Sought is the strain along [010] under uniaxial stress that brings the transverse strain of Al2Ga2AsP3 (Amm2) to −0.38 %, to within 0.09 %, as calculated with CHGNet 0.3.0 in the chgnet package. At settings other than -2.4, -1.2, +1.2 and +2.4 %, no runs are possible.

Starting at −1.2 %, the result is 0.46 %.

So far the result is too high, and a crystal that is stretched in one direction usually shrinks across it. This points to +1.2 % as the next setting. It gives −0.41 %. That result is close enough to the target of −0.38 %, and the search stops after two runs.